### Picking from crystals of space group I-4 the crystal closest to a target minimum direct gap

Question: which of 10 crystals of space group I-4 has a minimum direct gap of 8.85 eV, within 0.30 eV? We calculate the minimum direct gap with HSE06 in PySCF 2.15.1, one candidate at a time. Before these calculations, the structures had been relaxed with PBEsol. The table lists the known mean atomic mass of each candidate.

```
candidate  mean atomic mass (u)
K2BaGeO4                     44
SiSnS4                       46
ZrSnSe4                      88
Al2HgTe4                    109
GeSnSe4                      85
BSbO4                        33
SiGeS4                       38
BPO4                         18
BNO4                         15
BAsO4                        25
```

Among crystals of space group I-4, a higher mean atomic mass has mostly gone with a smaller minimum direct gap in earlier results, so the search uses that.

Starting with SiSnS4, we get a minimum direct gap of 3.27 eV. The value falls short. A lower mean atomic mass should help, so BNO4, at 15 u. It gives 8.91 eV. That matches the target of 8.85 eV, so this crystal is the one, found after two runs.